This search looks for the shear strain between [0001] and [1-100] at which LiNbO3 (R3c) reaches a minimum direct gap of 4.003 eV, within 0.010 eV. I ran the calculations with rSCAN in VASP 6.6.1. Structural relaxation was done separately, with r2SCAN, before these runs. In this setup, runs are possible only at 0, +1.2, +2.4 and +3.6 %.

I began with a run at 0 %, which gave 4.037 eV. I started at the end of the available range and got a value that was too high. That leaves only the settings on one side, and I continued with +1.2 %, which gave 3.984 eV. I found no setting that gives 4.003 eV within the tolerance. The settings 0 % and +1.2 % are adjacent, and their results lie on either side of the target without reaching it. Of the two, +1.2 % comes closest with 3.984 eV. Interpolating linearly, the target would be reached at about +0.8 %.